The task is to find, among 9 crystals with the zinc-blende structure, one with a transverse speed of sound of 1.644 km/s ± 0.060 km/s. The candidates are calculated one after another with LDA in VASP 6.6.1. Earlier calculations have already determined the mean nearest-neighbour distance of each candidate. These values are listed here.

| candidate | mean nearest-neighbour distance (Å) |
|---|---|
| ZnO | 1.951 |
| TiC | 2.014 |
| AlAs | 2.444 |
| CuI | 2.543 |
| CdSe | 2.609 |
| CdTe | 2.781 |
| InN | 2.142 |
| SiGe | 2.384 |
| InSb | 2.798 |

For crystals with the zinc-blende structure, earlier results suggest that a larger mean nearest-neighbour distance usually comes with a lower transverse speed of sound, so the choice follows that trend.

The search begins with CuI, and the result is 1.717 km/s. The value is too high. Moving to a larger mean nearest-neighbour distance, we calculate CdSe, whose mean nearest-neighbour distance is 2.609 Å, and obtain 1.685 km/s. Since this value is within the tolerance of the target, the crystal is the one sought, found after two runs.